Problem: which of 11 crystals that contain germanium has a minimum direct gap of 1.62 eV, within 0.10 eV? The minimum direct gap is calculated with AM05 in VASP, one candidate at a time. The crystal structures had been relaxed with PBE beforehand.

The candidates, with their known mean atomic mass:

\begin{tabular}{lr}
\hline
candidate & mean atomic mass (u) \\
\hline
Si2GeO6 (C222) & 25.0 \\
SiGeO4 (P-42\_1m) & 27.5 \\
Ge3N4 (P6\_3/m) & 39.1 \\
SiGeSnO6 (P2) & 35.0 \\
VGe2SbO6 (Amm2) & 41.4 \\
HfGeO4 (P-4m2) & 52.5 \\
ZnGeN2 (Pna2\_1) & 41.5 \\
BaSr2MgGe2O8 (P-3m1) & 43.6 \\
Si7GeC8 (P3m1) & 22.8 \\
Zr2HfGeO8 (Pmm2) & 46.8 \\
SiGe (Pnma) & 50.4 \\
\hline
\end{tabular}

In earlier results for crystals that contain germanium, the mean atomic mass and the minimum direct gap mostly move in opposite directions: a higher mean atomic mass, a smaller minimum direct gap. This trend guides the search among the candidates. First candidate: HfGeO4, with 0.94 eV. Too low. Next is a crystal with a lower mean atomic mass, namely Zr2HfGeO8 (46.8 u), which gives 0.99 eV. To raise the result, ZnGeN2 is taken next, with a lower mean atomic mass of 41.5 u. It gives 1.65 eV. The result is within the tolerance, so this is the crystal that was looked for.